My question here is which of 15 crystals of space group Pnma reaches a density of 8.0 g/cm³, with a tolerance of 0.5 g/cm³. I answered it by calculating candidates one after another with LDA in SIESTA. For each candidate the mean atomic mass is already known. It is listed in the following table.

```
candidate  mean atomic mass (u)
HfO2                         70
W3C                         141
Pt2Ge                       154
SnSe                         99
CoSi                         44
NbP                          62
KNO3                         20
ZrTe                        109
LiFePO4                      23
MgCuP                        40
LiFeAsO4                     29
Sb2S3                        68
PtSi                        112
TiPtSi                       90
SrCaO2                       40
```

Earlier results for crystals of space group Pnma show that those with a higher mean atomic mass mostly have a higher density. I use this to guide the choice of the next candidate.

I began with CoSi, for which the density comes out as 6.5 g/cm³. Since the value falls short of the target, the next candidate should have a higher mean atomic mass. I chose NbP (62 u) and obtained 6.6 g/cm³. This is too low, so I turned to a crystal with a higher mean atomic mass: Sb2S3, whose mean atomic mass is 68 u. It gives 4.9 g/cm³. The result for Sb2S3 moved away from the target, contrary to the rule of thumb, so the mean atomic mass is evidently not all that matters. I continue the search nonetheless. As the value is too low, I went on to SnSe, whose mean atomic mass of 99 u is higher. The calculation gives 6.3 g/cm³. On a linear estimate, the target corresponds to a mean atomic mass of about 137 u. Among the candidates not yet tried, W3C is closest with 141 u. Its result is 18.5 g/cm³. A straight line through the last two results puts the target at a mean atomic mass of about 105 u. Of the remaining candidates, ZrTe comes nearest, at 109 u, and it gives 7.7 g/cm³. I stop here, since this crystal meets the target of 8.0 g/cm³.